Calculations with PBEsol in VASP are used to identify the biaxial strain in the (0001) plane that brings the density of LiCoO2 (R-3m) to 5.20 g/cm³, within 0.01 g/cm³. For this purpose, computations are limited to the values -1.5, -0.75, 0, +0.75 and +1.5 %.

At 0 %, the first run produces a value of 5.15 g/cm³. The result so far is too low. The relation that stretching a crystal usually lowers its density determines the side on which the search continues, and the calculation at -0.75 % yields 5.20 g/cm³. The value falls within the accepted tolerance, which brings the search to an end after two runs.